## Selecting from crystals that contain selenium by maximum zone-centre phonon frequency without LO shift

Calculations with SG4 in VASP 6.6.1 were made, one candidate at a time, to find which of 13 crystals that contain selenium reached a maximum zone-centre phonon frequency without LO shift of 411 cm⁻¹, within 10 cm⁻¹. For each candidate, the mean nearest-neighbour distance from earlier calculations is collected in the table below.

```json
[
  {"candidate": "GaHgSbSe", "structure": "R3m", "mean nearest-neighbour distance (Å)": 2.55},
  {"candidate": "ZnCdSeS", "structure": "Pmm2", "mean nearest-neighbour distance (Å)": 2.42},
  {"candidate": "InCuSe2", "structure": "I-42d", "mean nearest-neighbour distance (Å)": 2.45},
  {"candidate": "Ga3CuP2Se2", "structure": "P-4m2", "mean nearest-neighbour distance (Å)": 2.36},
  {"candidate": "InCu2BSe4", "structure": "I-4", "mean nearest-neighbour distance (Å)": 2.22},
  {"candidate": "Ba2HfSe2S2", "structure": "I4/mmm", "mean nearest-neighbour distance (Å)": 2.72},
  {"candidate": "AlAuSeS", "structure": "I2_12_12_1", "mean nearest-neighbour distance (Å)": 2.34},
  {"candidate": "ZnCu2GeSe4", "structure": "I-42m", "mean nearest-neighbour distance (Å)": 2.39},
  {"candidate": "BiSbSe3", "structure": "C2/m", "mean nearest-neighbour distance (Å)": 2.69},
  {"candidate": "AlAgSeS", "structure": "I2_12_12_1", "mean nearest-neighbour distance (Å)": 2.36},
  {"candidate": "TlCu2BSe4", "structure": "I-4", "mean nearest-neighbour distance (Å)": 2.23},
  {"candidate": "ScCuSe2", "structure": "I-42d", "mean nearest-neighbour distance (Å)": 2.45},
  {"candidate": "MgCdSeS", "structure": "Pmm2", "mean nearest-neighbour distance (Å)": 2.50}
]
```

Among crystals that contain selenium, earlier results had shown that a larger mean nearest-neighbour distance was mostly accompanied by a lower maximum zone-centre phonon frequency without LO shift. I used this to choose the next candidate. The first candidate was MgCdSeS, whose maximum zone-centre phonon frequency without LO shift came out as 334 cm⁻¹. This was too low, so a crystal with a smaller mean nearest-neighbour distance was tried next: ZnCu2GeSe4, with a mean nearest-neighbour distance of 2.39 Å. It gave 264 cm⁻¹. The calculation for ZnCu2GeSe4 did not follow the rule of thumb and led away from the target, so the mean nearest-neighbour distance was not the only factor. Further candidates were then tried. As the result lay below the target, InCu2BSe4 was taken next for its smaller mean nearest-neighbour distance of 2.22 Å, and it gave 538 cm⁻¹. A linear estimate from the last two results put the target near a mean nearest-neighbour distance of 2.30 Å. The closest remaining candidate was AlAuSeS (2.34 Å), which gave 414 cm⁻¹. This was the crystal that had been sought, and the search ended there.